Among 12 crystals of space group Cm, find one with a band gap of 1.0 eV (tolerance 0.1 eV). Calculations: PBEsol in GPAW, one candidate per run. Geometries come from an earlier relaxation with r2SCAN. For all candidates the mean atomic mass is known already:

```
candidate    mean atomic mass (u)
Al5As4P                        47
TaNbAsP                        95
ScAl3N4                        23
ZnBeHgTe3                     110
In5As4P                        90
GaIn2SbAs2                     95
Ga5As4P                        68
Nb4AsP3                        67
Sc2Cd3SnO8                     48
CaMg2CdSe4                     65
Cd4TeSe2S                      96
Mg5PbTeSe4S                    67
```

For crystals of space group Cm, previous calculations show mean atomic mass and band gap mostly moving in opposite directions: a higher mean atomic mass, a smaller band gap. The choice follows from that.

I started with TaNbAsP. Its band gap comes out as 0.0 eV. Too low. A lower mean atomic mass should help, so the next candidate is Ga5As4P, with a mean atomic mass of 68 u. It gives 0.7 eV. By a linear estimate the target needs a mean atomic mass of about 56 u. I ran Sc2Cd3SnO8 (48 u), the nearest remaining, and got 1.0 eV. So this one matches 1.0 eV, and the search ends here.